Selection from single layers for a given ionisation energy

Goal: among 11 single layers, one with an ionisation energy of 4.7 eV, within 0.1 eV. Candidates run one by one with SCAN in VASP. Geometries come from an earlier relaxation with PBE+D3(BJ).

Earlier calculations give the band gap of each candidate:

| candidate | band gap (eV) |
|---|---|
| ZrHf2S6 | 1.463 |
| MoS2 | 1.873 |
| WMoS4 | 1.892 |
| MoSe2 | 1.653 |
| CdCl2 | 4.552 |
| BiI3 | 2.738 |
| WS3 | 1.276 |
| Sb2S3 | 1.518 |
| SnS2 | 1.864 |
| As2Se3 | 0.954 |
| MnBiSbTe4 | 0.585 |

In earlier results for single layers, the ionisation energy is mostly higher when the band gap is larger. This is used to pick candidates.

1. First candidate: SnS2, ionisation energy 7.1 eV.
2. To bring the result down, As2Se3 was tried, having a smaller band gap of 0.954 eV. It gives 5.4 eV.
3. The result is too high, so MnBiSbTe4 follows, its band gap smaller at 0.585 eV. Result 4.7 eV.

4.7 eV for MnBiSbTe4 meets the target of 4.7 eV, after three runs.